### Selection of a crystal from crystals with the rock-salt structure by its band gap

The search is for a crystal among 9 crystals with the rock-salt structure whose band gap is 8.333 eV within 0.200 eV. Calculations with LDA in Quantum ESPRESSO are done for one candidate at a time. Structural relaxation was done separately with PBEsol, and the relaxed structures were used as input. The known values of mean atomic mass for all candidates are given in the following table.

| candidate | mean atomic mass (u) |
|---|---|
| MgS | 28.18 |
| LiCl | 21.20 |
| AlN | 20.49 |
| BeO | 12.51 |
| KH | 20.05 |
| GeTe | 100.11 |
| TaN | 97.48 |
| RbH | 43.24 |
| KCl | 37.27 |

Among crystals with the rock-salt structure, band gap mostly falls as mean atomic mass rises according to earlier results. This trend was used to pick the next candidate.

The first candidate is TaN, for which a band gap of 0.000 eV is obtained. Too low a value is obtained, so the search moves to a lower mean atomic mass. BeO, at 12.51 u, gives 8.316 eV. This is therefore the crystal that was being looked for, with the target of 8.333 eV met within tolerance.